Mean nearest-neighbour distance of MnHgTe2 (P-4m2) as a function of biaxial strain in the (001) plane

Task: find the biaxial strain in the (001) plane at which the mean nearest-neighbour distance of MnHgTe2 (P-4m2) reaches 2.753 Å, within 0.001 Å. Calculations with PBE in VASP. Runs are available only at -1.5, -0.75, 0, +0.75 and +1.5 %.

Initial setting -1.5 %, result 2.744 Å. Value so far is too low. Since stretching a crystal usually moves its atoms apart, the next setting is -0.75 %, which gives 2.749 Å. From a linear fit to the last two runs, target near -0.15 %. Closest setting 0 % gives 2.753 Å. This is within the tolerance around the target of 2.753 Å, so the search ends here after three runs.